Finding a crystal with the right density among crystals that contain molybdenum

Here there are 11 crystals that contain molybdenum, and the goal is the one whose density comes to 9.76 g/cm³, within 0.20 g/cm³. Each candidate is calculated separately with PBEsol, using the unnamed plane-wave code.

Each candidate's mean atomic mass is already available, as listed here:

| candidate | structure | mean atomic mass (u) |
|---|---|---|
| MoSe | CsCl type | 87 |
| MoS2 | C2/m | 53 |
| MoP | CsCl type | 63 |
| MoBi | Imm2 | 152 |
| TiMo | Cmmm | 72 |
| MoS2 | 3R-MoS2 type | 53 |
| MoS2 | fluorite | 53 |
| Zr2Hf3Ti5Ta3Mo3 | P1 | 112 |
| Be12Mo | I4/mmm | 16 |
| MoP2 | Cmc2_1 | 53 |
| Mo2C | Pbcn | 68 |

Among earlier results for crystals that contain molybdenum, those with a higher mean atomic mass mostly have a higher density, so that is what guides the choice here.

First up is MoP2, which gives 6.08 g/cm³. The value is too low. The next choice is therefore Zr2Hf3Ti5Ta3Mo3, which has a higher mean atomic mass of 112 u, and its result is 10.35 g/cm³. The value lies above the target. A crystal with a lower mean atomic mass should help, so MoSe (87 u) is next, giving 9.68 g/cm³. With that result, close to 9.76 g/cm³, this crystal is the one the search was looking for.